Search for the biaxial strain in the (10-10) plane that gives GeTe (R3m) the wanted mean nearest-neighbour distance

Using VASP with PBEsol, a series of runs for GeTe (R3m) was made to locate the biaxial strain in the (10-10) plane that gives a mean nearest-neighbour distance of 2.8126 Å to within 0.0030 Å. Only the settings -2.4, -1.6, -0.8 and 0 % were accessible in the calculations.

The first run, at 0 %, gives 2.8290 Å. Given that stretching a crystal usually moves its atoms apart, and that the value so far is too high, the next setting is -1.6 %. It gives 2.8041 Å. Joining the last two runs by a straight line gives an estimate of about -1.05 %, and the closest setting that can be used, -0.8 %, gives 2.8174 Å. Between the adjacent settings -1.6 % and -0.8 % the results enclose 2.8126 Å without either lying within the tolerance. A linear estimate between them gives about -1.09 %. The closest of the computed results is 2.8174 Å, obtained for -0.8 %.